## Finding the share of Si replaced by Ge that gives SiO2 (P6_3/mmc) a target volume per atom

Runs with SevenNet-l3i5 in SevenNet are used to find the share of Si replaced by Ge at which the volume per atom of SiO2 (P6_3/mmc) equals 20.231 Å³ within 0.200 Å³. Calculations are available only at the following settings: 0, 25, 50, 75 and 100 %.

The first run, at 100 %, gives 21.291 Å³. Starting at an extreme setting gave a value above the target. The remaining candidates therefore all lie on one side, and 75 % is tried next. The result is 20.165 Å³. The result is close enough to the target of 20.231 Å³, and the search stops here. Interpolating between the runs puts the exact value of 20.231 Å³ at about 76.5 %.